Using MS2 in GPAW, we calculate the mean nearest-neighbour distance of 12 crystals of three elements one at a time until one lies within 0.010 Å of 2.389 Å.

The mean atomic mass of every candidate is already known and is listed below.

| candidate | mean atomic mass (u) |
|---|---|
| GaAlSb2 (P3m1) | 85.1 |
| GeSnSe4 (I-4) | 84.5 |
| Zn3Te2Se (P3m1) | 88.4 |
| NaCaF3 (cubic perovskite) | 24.0 |
| AlCuPd2 (P4/mmm) | 75.8 |
| Ca3GeO (Pm-3m) | 41.8 |
| AlIn3P4 (P-43m) | 61.9 |
| Al3InAs4 (P-43m) | 61.9 |
| LiGaC (P6_3/mmc) | 29.6 |
| Zn2TeSe (R3m) | 84.3 |
| MgHgS2 (P-4m2) | 72.3 |
| CdHgS2 (P3m1) | 94.3 |

Within crystals of three elements, earlier results show that the mean nearest-neighbour distance is mostly larger when the mean atomic mass is higher. Candidates are chosen with this in mind.

For CdHgS2, the first candidate, the calculation gives 2.552 Å. The result exceeds the target. We pick a crystal with a lower mean atomic mass, AlIn3P4 at 61.9 u, and obtain 2.448 Å. The last two results, joined by a straight line, point to a mean atomic mass near 43.5 u. Running Ca3GeO, whose mean atomic mass of 41.8 u is the nearest among those left, gives 2.556 Å. Against expectation, Ca3GeO moved the result away from the target. The mean atomic mass alone does not decide, and the search continues. We need a lower value and therefore a lower mean atomic mass. The next candidate, NaCaF3 (24.0 u), yields 2.387 Å. With this result the target of 2.389 Å is met, and the search among the crystals is complete.